The question is at which share of Nb replaced by Hf the density of states near the Fermi level of NbMo (CsCl type) reaches 0.750 states/eV per atom, within 0.010 states/eV per atom. It is answered by vdW-DF-C09 calculations in SIESTA 5.4.2. All structures had been relaxed beforehand, with r2SCAN. Runs can be performed at the following settings only: 0, 6.25, 12.5 and 25 %.

The search is started at 25 %, where 0.976 states/eV per atom results. Too high a value was returned by the first run, made at an extreme setting. This left settings on a single side, of which 12.5 % was taken next. It gave 0.807 states/eV per atom. The last two runs are joined by a straight line, which meets the target at about 8.3 %. The nearest setting, 6.25 %, gives 0.745 states/eV per atom. Since the tolerance is satisfied, the search stops at this point, after three runs.